Finding the biaxial strain in the (111) plane that gives ScAl3 (Cu3Au type) the desired Drude plasma energy

The search described below seeks the biaxial strain in the (111) plane at which ScAl3 (Cu3Au type) has a Drude plasma energy of 5.715 eV, within 0.002 eV, with every run done with PBEsol in GPAW 26.7.0. Runs are available at 0, +0.8, +1.6 and +2.4 % and at no other settings, which means the setting in question can only be one of these.

The search begins at +1.6 %, where the result is 5.711 eV.

As the result is too low and the direction of change is not yet known, the next run is placed at +0.8 %, which yields 5.716 eV.

Since the value is within the tolerance, the search ends at this run, having used two runs in total.